The mean nearest-neighbour distance of LuZn (CsCl type) as a function of biaxial strain in the (001) plane

To pin down the biaxial strain in the (001) plane at which LuZn (CsCl type) had a mean nearest-neighbour distance of 3.0228 Å, within 0.0005 Å, a series of CHGNet 0.3.0 runs was made in the chgnet package. Only a fixed set of settings was available for the simulations: -2.4, -1.6, -0.8 and 0 %.

The first run, at −1.6 %, gave 3.0251 Å.
With the current value too high, the search drew on a basic fact: stretching a crystal usually moves its atoms apart. Following it, the next run was made at −2.4 % and gave 3.0231 Å.
This matched 3.0228 Å closely enough, and the search was complete.